The goal is to find, among 17 crystals that contain silicon, a crystal whose Debye temperature is 760.83 K to within 20.00 K. The Debye temperature was computed with MACE-MPA-0 in MACE, candidate by candidate. The mean atomic mass is already known for every candidate:

```
candidate             mean atomic mass (u)
PtIr2RuSi4 (Pm)                         99
Ta2Co3Si4 (P-3m1)                       72
Zr3Si3N8 (Pm)                           34
Li2ZnSi2O6 (P2)                         21
Ti2SiGe (Pmc2_1)                        49
ZrNbSiC (R3m)                           56
TiSi2Ge4SnO16 (Pmm2)                    32
Ru8Si7Ge (Cm)                           67
TiNiSiGe (Pmn2_1)                       52
NbVSi2 (Pmmm)                           50
Mn3Co2NiSi6 (Cmmm)                      42
TiSi2GeO8 (P-1)                         25
TiSi3C4 (P-4m2)                         23
Sc2AlSi2 (Immm)                         35
ZrNiRuSi2 (I-4m2)                       61
V12GaSi3 (Fm-3)                         48
Zn4Si3GeN8 (P1)                         33
```

What helps here is that, in earlier results for crystals that contain silicon, a higher mean atomic mass has mostly come with a lower Debye temperature. So the mean atomic mass can guide which one to check.

1. Starting with Zn4Si3GeN8, the calculated Debye temperature is 682.07 K.
2. Since the result is below the target, I picked a crystal with a lower mean atomic mass, TiSi3C4 with 23 u, and got 772.40 K.

It's within the tolerance, so this is the one. Total: two runs.